We searched for the strain along [110] under uniaxial stress that brought the density of Sr2HfRuO6 (I4/m) to 7.01 g/cm³, within 0.01 g/cm³, using SevenNet-l3i5 calculations performed with SevenNet 0.13.0. The grid of settings comprised -2.4, -1.2, 0, +1.2 and +2.4 % only.

Starting at 0 %, we obtained 6.92 g/cm³. The run so far had given a value that was too low. The next setting, -2.4 %, was taken on the side indicated because stretching a crystal usually lowers its density. It yielded 7.01 g/cm³. With this result inside the tolerance, the search ended.